Adjusting the biaxial strain in the (001) plane to set the minimum direct gap of CsSnBrCl2 (P4/mmm)

Calculations at the r2SCAN level in VASP 6.6.1 were used to locate the biaxial strain in the (001) plane at which CsSnBrCl2 (P4/mmm) attains a minimum direct gap of 1.004 eV, to within 0.020 eV. Runs can be carried out only at 0, +1, +2 and +3 %, with no intermediate settings.

The search starts at 0 % with a result of 0.704 eV. With the first run placed at one end of the range of settings and its result too low, all remaining candidates lie on a single side. Among them, +2 % comes next, and it gives 0.997 eV. The result lies close enough to 1.004 eV to fall within the tolerance, and no further runs are needed.